For MgCd2HgTe4 (Cm), the strain along [001] under uniaxial stress required to bring the mean nearest-neighbour distance to 2.7899 Å, within 0.0007 Å, was established by a series of PBEsol calculations with GPAW. The search is limited to the values -2.4, -1.2, 0, +1.2 and +2.4 %, at which calculations can be performed.

The search was started at 0 %, where 2.7948 Å was found.

The value obtained so far was too high. Since stretching a crystal usually moves its atoms apart, the search moved to −1.2 %, which gave 2.7901 Å.

Agreement within the tolerance was thereby reached after two runs, and the search was ended.